The target is a formation energy of −0.19 eV/atom for Ge3N4 (I-43d), with a tolerance of 0.05 eV/atom. The setting varied is the share of Ge replaced by Si. Each run uses PET-OMat-S in UPET. Calculations could be carried out at 0, 16.7, 50, 83.3 and 100 % and at no other settings.

The starting point is 100 %. It gives −1.07 eV/atom.

Since the first setting lies at one end of the range, a result that is too low leaves only one side open. The search moves to 50 %. This run gives −0.56 eV/atom.

The last two runs suggest, on a straight line, a setting of about 14 %. The closest available choice is 16.7 %, which gives −0.21 eV/atom.

The result falls within the tolerance. In total, the search took three runs.